Using LDA in CP2K, candidates among 12 crystals of space group P-3m1 are calculated one by one until one has a formation energy within 0.0800 eV/atom of −0.5225 eV/atom. The table gives the known mean atomic mass of the candidates:

```
candidate  mean atomic mass (u)
Mo2TeSe3                     93
GeSb4Te4                    119
VMoN2                        44
GeSb4Se4                     97
Al2SiPbO6                    39
Ga2InBiO6                    56
CdGe2I6                     113
Y2Ge2Te5                    107
Sc2Se3                       65
Zr2PC                        56
ScGaCu2O4                    38
BSbN2                        40
```

To choose the next candidate, use the trend seen earlier for crystals of space group P-3m1: those with a higher mean atomic mass mostly have a higher formation energy.

1. The first candidate is GeSb4Se4, with a formation energy of −0.1739 eV/atom.
2. That is too high, so a crystal with a lower mean atomic mass comes next: Sc2Se3, with a mean atomic mass of 65 u. It gives −1.7277 eV/atom.
3. Next comes Mo2TeSe3, whose mean atomic mass of 93 u is nearest to 90 u, where a straight line through the last two results reaches the target. It gives −0.5375 eV/atom.

Match found. The search is complete after three runs.